At which share of In replaced by Sn does Sc3InB (Pm-3m) have a lattice parameter a of 6.5852 Å, within 0.0030 Å? This is determined with r2SCAN calculations in VASP. Calculations can be set up at 0, 33.3, 66.7 and 100 % and at no other settings.

Starting at 66.7 % gives 6.5933 Å.

The value is above target. To find the direction, the next run is at 100 %: 6.5802 Å.

Look at 66.7 % and 100 %. No other setting lies between them. The target of 6.5852 Å falls between their results. But both results miss the tolerance. So the search ends with 100 % as the closest, at 6.5802 Å. Drawing a straight line between the two results gives about 87 %.